Our goal was a strain normal to the plane of -0.5 %, within 0.1 %, for GaIn2As3 (P6_3mc). The question was which biaxial strain in the (0001) plane gave this, and we found out by calculation with PET-MAD-S 1.6 in UPET. We restricted ourselves to -1, -0.5, +0.5 and +1 %, because no calculations could be carried out at any other setting.

As a starting point we chose -1 %. The result was 0.5 %.
At this point the value was too high. We knew that a crystal that is stretched in a plane usually gets thinner across it, so we chose -0.5 % as the next setting, on the side that this pointed to. It gave 0.2 %.
We drew a straight line through the last two results. It crossed the target at about +0.67 %, so we ran the nearest available setting, +0.5 %, and got -0.2 %.
The last two runs defined a straight line, which met the target at about +1.25 %. We chose +1 % as the nearest setting, and it gave -0.5 %.
This was close enough. The setting +1 % gave -0.5 %, and the search was finished after four runs.